Tuning the minimum direct gap of Si2N2O (Cmc2_1) by strain along [010] under uniaxial stress

At which strain along [010] under uniaxial stress does the minimum direct gap of Si2N2O (Cmc2_1) come to 4.99 eV, within 0.01 eV? Calculations with PBE in ABINIT 10.8.3 answer this. All calculations start from structures that had already been relaxed with PBEsol. Runs are available only at the following settings: 0, +1, +2 and +3 %.

A first run at +1 % yields 5.02 eV. That is too high. One run does not show which way to go, so a second run follows at +3 %. It gives 4.96 eV. From a straight line through the two latest results, the target should be reached at roughly +2.0 %. At +2 %, the nearest setting available, the result is 4.99 eV. The result lies within the tolerance, and the search is finished.

The table below lists all of these runs in the order in which they were made.

| strain (%) | minimum direct gap (eV) |
|---|---|
| 1 | 5.02 |
| 3 | 4.96 |
| 2 | 4.99 |